This page tracks a search among 10 crystals of space group Pmm2. The goal is a minimum direct gap of 1.182 eV, give or take 0.100 eV. Candidates are calculated one by one with PBEsol in the unnamed plane-wave code. The table below shows the formation energy for each candidate. These values come from earlier calculations.

```
candidate  formation energy (eV/atom)
RbScSeO                       -1.9279
ScTaPb2O6                     -2.4038
Si5Ge3                         0.0104
Ba2LaTaO6                     -3.0352
RbLaSeO                       -1.9703
Al3BAsP3                      -0.3010
BaZr2PbO6                     -2.9496
RbYSeO                        -1.9699
Hf3TiO8                       -3.3700
ZnCdSn2O4                     -1.1338
```

The choice is guided by earlier results for crystals of space group Pmm2. They show that a higher formation energy mostly comes with a smaller minimum direct gap.

Candidate 1 is BaZr2PbO6. It gives 3.532 eV. This is too high. So we pick a crystal with a higher formation energy: ZnCdSn2O4, at -1.1338 eV/atom. It gives 1.236 eV. This crystal meets the target of 1.182 eV within the tolerance. We stop here, after two runs.